### Search over biaxial strain in the (001) plane for a wanted in-plane stress of TaO2F (P4_2/mmc)

What biaxial strain in the (001) plane brings the in-plane stress of TaO2F (P4_2/mmc) to 6.55 GPa, within 1.00 GPa? This was settled by calculations with PBE, using Quantum ESPRESSO. Runs can only be carried out at the following settings: -3, -1.5, +1.5 and +3 %.

The search was started at -1.5 %, where -7.83 GPa was obtained. The run so far gave a value that is too low, and more stretching needs more tensile stress. This points towards +1.5 %, which was run next and gave 6.50 GPa. This agrees with the target of 6.55 GPa within the tolerance. In total, two runs were made.